Which pressure gives AlBAs2 (R3m) a change in volume per atom of -5.10 %? The tolerance is 0.50 %. Runs with PBEsol in VASP 6.6.1 settle this. Runs are available only at the following settings: 5, 10, 15 and 20 GPa.

The first run, at 20 GPa, gives -15.69 %. The first setting tried was the outermost one available. The value it produced was too low. Only one direction is left open. The next run uses 15 GPa and returns -12.24 %. By a linear estimate, the target lies near 4.7 GPa. The next run uses 5 GPa, which is nearest. It gives -4.92 %. This is close enough to the target. No further runs are needed.